This workflow looks for the biaxial strain in the plane normal to [001] that brings the volume per atom of TiO2 (rutile) to 10.23 Å³, allowing a deviation of 0.02 Å³, and answers the question with PBEsol calculations in the unnamed code. The available settings are -3, -2.4, -1.8, -1.2, -0.6 and 0 %, and runs at any other setting are not possible.

The initial run is made at −3 % and returns 9.93 Å³. The latest result is too low. The next setting is taken from the side indicated by the fact that stretching a crystal usually gives it more volume, so the search proceeds to −1.2 %, where the value is 10.16 Å³.

The linear estimate from the last two runs is about −0.65 %. Taking the nearest available setting, −0.6 %, the calculation gives 10.24 Å³. This meets the target within the allowed tolerance, and the search ends with three runs in total.